The task: find, among 12 crystals that contain oxygen, one with a band gap of 9.319 eV, to within 0.100 eV. Each candidate is calculated separately with r2SCAN0 in the unnamed plane-wave code. Before these calculations, the structures had been relaxed with PBEsol.

Known in advance: the mean atomic mass of each candidate. Here it is:

| candidate | mean atomic mass (u) |
|---|---|
| Sc2GaInO6 (R3) | 37.0 |
| Sr2ZrTiO6 (Fm-3m) | 41.0 |
| Na3VO4 (I-42m) | 23.0 |
| ZrHfTi2O8 (Pm) | 41.1 |
| TiSnPb2O6 (Fm-3m) | 67.7 |
| Na2TiO3 (C2/c) | 23.6 |
| LaLuZr2O7 (Imma) | 55.3 |
| In2O3 (R-3c) | 55.5 |
| Ga2O3 (R-3c) | 37.5 |
| LuScZr2O7 (Imma) | 46.8 |
| Al2O3 (R-3c) | 20.4 |
| LaScO3 (R-3c) | 46.4 |

For crystals that contain oxygen, a higher mean atomic mass mostly means a smaller band gap. We use this to choose the next candidate.

1. The first candidate is Ga2O3. Its band gap comes out at 5.713 eV.
2. This is too low. So the next crystal should have a lower mean atomic mass. We take Al2O3, with mean atomic mass 20.4 u. It gives 9.330 eV.

So Al2O3 is the answer. Its value of 9.330 eV meets the target of 9.319 eV.